### Control of band gap in SiC (wurtzite) by shear strain between [1-100] and [11-20]

We determine the shear strain between [1-100] and [11-20] at which the band gap of SiC (wurtzite) reaches 2.51 eV to within 0.01 eV, using r2SCAN calculations in the unnamed plane-wave code. The settings considered here are limited to 0, +1.5, +3 and +4.5 %.

At +1.5 %, the first run returns 2.58 eV. The value is too high. Since one run alone does not show which way to proceed, a further run is made at +4.5 %, which yields 2.44 eV.

A linear estimate based on the last two runs places the target near +3.0 %. The closest setting available is +3 %, which yields 2.51 eV. As this matches 2.51 eV within the tolerance, the procedure is complete after three runs.

A chronological summary of all runs discussed above is provided in the table that follows.

| strain (%) | band gap (eV) |
|---|---|
| 1.5 | 2.58 |
| 4.5 | 2.44 |
| 3 | 2.51 |